# Finding a crystal with the wanted maximum zone-centre phonon frequency without LO shift among crystals that contain tin

To find which of 11 crystals that contain tin had a maximum zone-centre phonon frequency without LO shift of 176.8 cm⁻¹ (tolerance 20.0 cm⁻¹), I calculated the maximum zone-centre phonon frequency without LO shift candidate by candidate using SevenNet with SevenNet-0.

For every candidate the mean atomic mass was already available, as listed below.

```
candidate	structure	mean atomic mass (u)
Al3InSn2O8	Cm	40.1
Hf6GeSnC6	R3m	95.3
Ag2PdSn	Pm	110.2
Cs2Sn2BrCl5	I4/mmm	76.0
Sn6O	P-31c	104.0
Ba4TlCdSn2	R-3m	137.9
Si2GeSn3Se12	P1	79.6
ZrSnPb2O6	I4mm	72.0
SnPbSO2	I4mm	78.0
LuHgSn	half-Heusler	164.8
BaCaSnO4	Cmc2_1	51.4
```

Earlier results for crystals that contain tin showed that those with a higher mean atomic mass mostly had a lower maximum zone-centre phonon frequency without LO shift, so I used that to guide the choice.

First I calculated LuHgSn. Its maximum zone-centre phonon frequency without LO shift was 121.1 cm⁻¹. That was too low, so I took a crystal with a lower mean atomic mass next: Ba4TlCdSn2, with a mean atomic mass of 137.9 u. It gave 59.5 cm⁻¹. The step to Ba4TlCdSn2 led away from the target, against expectation, so the mean atomic mass did not tell the whole story. The search continued. Since the value was too low, I went for Ag2PdSn, with a lower mean atomic mass of 110.2 u. It came out at 150.9 cm⁻¹. Joining the last two results with a straight line gave about 102.4 u for the mean atomic mass needed. I picked Sn6O (104.0 u), the nearest one left, and got 182.8 cm⁻¹. With this crystal inside the tolerance, the search was complete after four runs.